# Among crystals that contain molybdenum, one with the right volume per atom

Among 9 crystals that contain molybdenum, we look for one whose volume per atom is 15.1 Å³, give or take 0.2 Å³, using r2SCAN in VASP to calculate one candidate after another.

The mean atomic mass of every candidate is already known and listed below.

| candidate | mean atomic mass (u) |
|---|---|
| AlWMo2 (Imm2) | 100.68 |
| Zr2MoN3 (I4/mmm) | 53.40 |
| VMo3 (Fm-3m) | 84.70 |
| Zr4MoC5 (R-3m) | 52.09 |
| WMo3N2 (P-4m2) | 83.28 |
| Pt2Mo (Immm) | 162.04 |
| W2MoSi3C3 (I4mm) | 64.88 |
| Re2MoO9 (P4/mmm) | 51.03 |
| NbW2Mo (Pm) | 139.13 |

A pattern from earlier results for crystals that contain molybdenum helps here: those whose mean atomic mass is higher mostly have a volume per atom that is larger. For Zr4MoC5, the first candidate, the result is 12.5 Å³. Since the result is too low, the search turns to AlWMo2, whose mean atomic mass is higher at 100.68 u. Its result is 15.5 Å³. A linear estimate from the last two results points to a mean atomic mass near 94.20 u. The closest remaining candidate is VMo3, with 84.70 u, and its result is 15.0 Å³. This is the crystal the search was looking for, found after three runs.